The density of FeCo3Ni3Pt (P4mm) should come to 10.770 g/cm³, within 0.005 g/cm³. The question is which strain along [001] under uniaxial stress achieves this, and PBE calculations in VASP settle it. Runs were possible at a fixed set of values, namely -1, 0, +1 and +2 %.

At 0 %, the first calculation yields 10.744 g/cm³.
A known effect guides the next step: stretching a crystal usually lowers its density. The value so far is too low. So the search moves to -1 %. That run gives 10.772 g/cm³.
That is within the tolerance, so the search ends here.
By interpolation, the value would hit 10.770 g/cm³ exactly at roughly -0.93 %.